**Search for a target Fermi velocity among crystals of three elements**

This search aims to identify, among 8 crystals of three elements, one whose Fermi velocity equals 2.26 ×10⁵ m/s within 0.10 ×10⁵ m/s. The Fermi velocity of each candidate is computed individually with PBEsol in GPAW. All calculations used structures that had previously been relaxed with rev-vdW-DF2.

The mean atomic mass is already known for each candidate and is listed in the following table.

```
candidate       mean atomic mass (u)
Mn2AsBr (R3m)                   66.2
ZnCuO2 (P4mm)                   40.2
CaSiN2 (P-6m2)                  24.0
BaSiN2 (P-6m2)                  48.4
In2PN (P-6m2)                   68.7
CrSeS (P3m1)                    54.3
SrSiN2 (P-6m2)                  35.9
SiPbN2 (P-6m2)                  65.8
```

Among crystals of three elements, earlier results indicate that a higher mean atomic mass mostly goes with a lower Fermi velocity. The search uses this as a guide.

The first candidate is SrSiN2, with a calculated Fermi velocity of 4.84 ×10⁵ m/s. Since the value exceeds the target, the next candidate should have a higher mean atomic mass. The calculation for In2PN, whose mean atomic mass is 68.7 u, gives 2.29 ×10⁵ m/s. The result matches the target of 2.26 ×10⁵ m/s within the tolerance, so this crystal is the one sought, found after two runs.